## Finding the strain along [100] under uniaxial stress that gives AgMo (Cmmm) a target mean nearest-neighbour distance

The target is a mean nearest-neighbour distance of 2.6414 Å for AgMo (Cmmm), within 0.0004 Å. We calculate with AM05 in SIESTA 5.4.2 to locate the strain along [100] under uniaxial stress that gives it. Runs are available at -3, -1.5, 0, +1.5 and +3 % and at no other setting.

The first run, at 0 %, gives 2.6364 Å.

With the value too low, the study turns to the side that the physics favours, because stretching a crystal usually moves its atoms apart. It runs +1.5 % and obtains 2.6385 Å.

A straight line through the two latest points meets the target near +3.6 %. At +3 %, the closest available setting, we obtain 2.6414 Å.

This falls inside the tolerance, and no further run is needed.